For InAlN2 (P3m1), the lattice parameter c depends on the pressure. We look for the setting that gives 5.491 Å, within 0.003 Å, using PBE in VASP 6.6.1. The available settings are limited to 0, 1.5, 3, 4.5 and 6 GPa. Other settings cannot be computed.

Our first run is at 0 GPa. It yields 5.500 Å. Here the result is too high. Since pressure usually shortens the lattice parameters, we can tell where to look rather than guess. The next run uses 3 GPa, and it yields 5.471 Å. From the last two points, a straight line predicts the target at roughly 0.9 GPa. At 1.5 GPa, the nearest available setting, we get 5.485 Å. No available setting meets the target. Between the neighbours 0 GPa and 1.5 GPa the result crosses 5.491 Å, but both miss it by more than the tolerance. The nearer one is 1.5 GPa, which gives 5.485 Å. Drawing a straight line between them, we would expect the target at about 0.9 GPa.